The question here is which of 11 films that contain antimony has a minimum direct gap of 2.5 eV, within 0.1 eV. We calculate the minimum direct gap for one candidate at a time with r2SCAN in the unnamed code.

Earlier calculations give the mean nearest-neighbour distance for each candidate:

```json
[
  {"candidate": "GaCdSbSe(11-20)", "crystal structure": "R3m", "film": "19.4 Å", "mean nearest-neighbour distance (Å)": 2.5502},
  {"candidate": "GaIn4Sb3As2(010)", "crystal structure": "Cm", "film": "4.4 Å", "mean nearest-neighbour distance (Å)": 2.6103},
  {"candidate": "In6SbAs2P3(10-10)", "crystal structure": "P31m", "film": "19.5 Å", "mean nearest-neighbour distance (Å)": 2.5841},
  {"candidate": "Sr2MgSb2(100)", "crystal structure": "Cmc2_1", "film": "9.5 Å", "mean nearest-neighbour distance (Å)": 2.9863},
  {"candidate": "Cs3K2AgSb2(11-20)", "crystal structure": "R-3m", "film": "9.3 Å", "mean nearest-neighbour distance (Å)": 3.2303},
  {"candidate": "GaInSb2(100)", "crystal structure": "Pmn2_1", "film": "4.5 Å", "mean nearest-neighbour distance (Å)": 2.6617},
  {"candidate": "CaMg2Sb2(10-11)", "crystal structure": "P-3m1", "film": "14.2 Å", "mean nearest-neighbour distance (Å)": 2.8745},
  {"candidate": "Al2Ga3Sb4As(100)", "crystal structure": "Imm2", "film": "8.6 Å", "mean nearest-neighbour distance (Å)": 2.5877},
  {"candidate": "Li3SbO4(100)", "crystal structure": "I4/mmm", "film": "10.4 Å", "mean nearest-neighbour distance (Å)": 1.9716},
  {"candidate": "Ga2BSbAs2(11-20)", "crystal structure": "P3m1", "film": "7.8 Å", "mean nearest-neighbour distance (Å)": 2.2689},
  {"candidate": "MgSb2O6(100)", "crystal structure": "P4_2/mnm", "film": "7.0 Å", "mean nearest-neighbour distance (Å)": 1.9444}
]
```

Among films that contain antimony, a larger mean nearest-neighbour distance has mostly gone together with a smaller minimum direct gap in earlier results, which helps guide the choice here.

1. Our first calculation is for Sr2MgSb2(100). The result is 0.9 eV.
2. That is too low, so we pick a crystal with a smaller mean nearest-neighbour distance next: Li3SbO4(100), whose mean nearest-neighbour distance is 1.9716 Å. It gives 2.5 eV.

So this crystal matches within the tolerance, and the search stops here.